## Tuning the strain normal to the plane of Au5Pd3Sn8 (P-3m1) by biaxial strain in the (0001) plane

We seek the biaxial strain in the (0001) plane that brings the strain normal to the plane of Au5Pd3Sn8 (P-3m1) to 1.23 %, within 0.20 %, using PBEsol calculations in VASP. Only the settings -1.5, -0.75, +0.75 and +1.5 % are available for calculation.

First result, at -0.75 %, is 0.78 %. The value so far is too low. Since a crystal that is stretched in a plane usually gets thinner across it, the next setting is -1.5 %, on the side this indicates. It gives 1.63 %. Between -1.5 % and -0.75 % there is no further setting, and the target of 1.23 % lies between their results. Neither result is within the tolerance. The best available is -1.5 %, which gives 1.63 %. Interpolating linearly gives an estimate of about -1.15 % for the target.